Among 13 films that contain gallium, the workflow seeks one with a band gap within 0.1 eV of 1.5 eV, calculating the band gap with PBE in VASP 6.6.1 for one candidate at a time. The following mean nearest-neighbour distances come from earlier calculations on the candidates.

| candidate | crystal structure | film | mean nearest-neighbour distance (Å) |
|---|---|---|---|
| GaPSe4(100) | I-4 | 12.0 Å | 2.26 |
| GaAl3N4(11-20) | P3m1 | 6.3 Å | 1.84 |
| AlGaIn2Sb4(11-20) | R3m | 4.6 Å | 2.72 |
| GaInN2(10-10) | R-3m | 4.6 Å | 1.99 |
| AlGaO3(10-11) | R-3 | 12.2 Å | 1.85 |
| AlGa5N6(10-10) | P31m | 9.6 Å | 1.90 |
| Ga4AsP2N(100) | – | 8 Å, N at the surface | 2.15 |
| AlGaInN3(11-20) | P3m1 | 9.9 Å | 1.93 |
| GaAlN2(11-20) | P3m1 | 4.8 Å | 1.85 |
| Ga2InN3(100) | Cmc2_1 | 5.0 Å | 1.92 |
| AlGa2P2N(010) | Cm | 5.5 Å | 2.06 |
| Ga2SbP(11-20) | R3m | 6.2 Å | 2.45 |
| GaP(10-10) | wurtzite | 10.1 Å | 2.34 |

Earlier results for films that contain gallium indicate that those with a larger mean nearest-neighbour distance mostly have a smaller band gap, and the search uses this. First, AlGaIn2Sb4(11-20) is calculated. Its band gap is 1.1 eV. This is too low, so the next candidate has a smaller mean nearest-neighbour distance: GaP(10-10), with 2.34 Å. It gives 1.5 eV. This crystal is the match, found after two runs.